To find which of 14 crystals of four elements came to a minimum direct gap of 5.527 eV, within 0.200 eV, candidates were calculated singly in the unnamed code with PBEsol0. Structural relaxation had been done beforehand with PBE. Below, the already known mean atomic mass is listed for every candidate.

```
candidate,mean atomic mass (u)
SrCaTi2O6 (Pmm2),31.9
LuYAl2O6 (I-42m),41.4
Sr3ZrSn2O9 (P-3m1),49.0
LuScAl2O6 (P2_1/c),37.0
Sc2AlInN4 (Cm),36.0
Y2SiGeO7 (Cm),35.5
LaGa2BiO6 (P-3m1),58.3
AlInSbAs (P3m1),84.6
ZnCd3Se3S (R3m),83.9
SrTi2PbO6 (Pmm2),48.7
Y2TaPO8 (Cm),43.1
Ca2ZrTiO6 (I4/m),31.5
Sr2MgWO6 (I4/m),47.9
CdCu2GeTe4 (I-4),102.8
```

The choice of candidates followed earlier results for crystals of four elements, in which a higher mean atomic mass mostly came with a smaller minimum direct gap. The search began with LuYAl2O6, which gave 6.122 eV. To bring the value down, SrTi2PbO6 was calculated next, its mean atomic mass being 48.7 u and thus higher. The result was 4.968 eV. A straight line through the last two results put the target at a mean atomic mass of about 45.2 u. Of the remaining candidates, Y2TaPO8 came nearest, at 43.1 u, and it gave 5.625 eV. The search ended here, since this was the crystal that had been sought.